Finding the pressure that gives LaFeO3 (R-3c) a chosen lattice parameter c

At which pressure does the lattice parameter c of LaFeO3 (R-3c) reach 13.0715 Å, within 0.0100 Å? Calculations with PBEsol in CP2K answer this. The choice is limited to 0, 4, 8 and 12 GPa, since these are the only settings at which runs can be made.

The result of the first run, at 0 GPa, is 13.1890 Å. It is known that pressure usually shortens the lattice parameters. As the value obtained so far is too high, the search moves to 8 GPa, and the result there is 12.9994 Å.

A straight line through the last two runs reaches the target at about 5.0 GPa. The nearest available setting is 4 GPa, which gives 13.0753 Å. This is close enough to the target to fall within the tolerance, and the search finishes with three runs.

The following table records each of these runs in sequence, from the first to the last.

```
pressure (GPa)    c (Å)
0               13.1890
8               12.9994
4               13.0753
```